We look for the biaxial strain in the (100) plane that brings the band gap of AlGa2InO6 (Cm) to 2.00 eV (tolerance 0.01 eV), calculating with PBE in VASP. Runs are restricted to 0, +0.5, +1 and +1.5 %, and no other settings can be requested.

A first run at +0.5 % yields 2.08 eV. Too high, but one run alone gives no direction. A second run at +1.5 % gives 2.00 eV. This meets the target of 2.00 eV within tolerance, and the search ends after two runs in total.